This section searches 8 crystals that contain magnesium for an effective hole mass of 1.3 mₑ within 0.1 mₑ, calculating one candidate after another with GLLB-SC in GPAW 26.7.0. The geometries were taken from a prior relaxation with PBE+D3(BJ).

Earlier calculations give the following values of band gap for the candidates.

```
candidate   structure  band gap (eV)
MgZnCl4          P2/m           6.91
CaMgCl4          P2/m           8.78
CaMgPBr           R3m           3.55
CaMgPI            R3m           3.47
MgPbSeS          P3m1           0.89
MgZnBr4          P2/m           5.28
MgPbBr2Cl2         Cm           5.01
Mg2BrCl3         P3m1           7.93
```

The choice is guided by earlier results for crystals that contain magnesium, in which a larger band gap was mostly accompanied by a larger effective hole mass.

The first candidate is MgPbSeS, with an effective hole mass of 0.5 mₑ. The result falls short of the target. The next candidate has a larger band gap: MgZnCl4 (6.91 eV), giving 1.5 mₑ. A linear estimate gives about 5.71 eV for the band gap required. Among the candidates not yet calculated, MgZnBr4 is closest at 5.28 eV. Its result is 1.2 mₑ. With this result the crystal matches the target of 1.3 mₑ within the tolerance, and the search stops.